The question here is at which biaxial strain in the (001) plane the density of TiN (rock salt) comes to 5.229 g/cm³, to within 0.009 g/cm³. Calculations with PBE in GPAW are used to find it. Calculations can be run only at the settings 0, +0.75, +1.5 and +2.25 %.

The first run, at +0.75 %, gives 5.289 g/cm³. We know that stretching a crystal usually lowers its density. With the current value too high, this points to +2.25 % as the next setting, and the run there gives 5.166 g/cm³.

By a linear estimate through the last two runs, the target lies near +1.48 %. The run at +1.5 %, the nearest available setting, gives 5.227 g/cm³. That lies close enough to the target of 5.229 g/cm³, and the search is complete after three runs.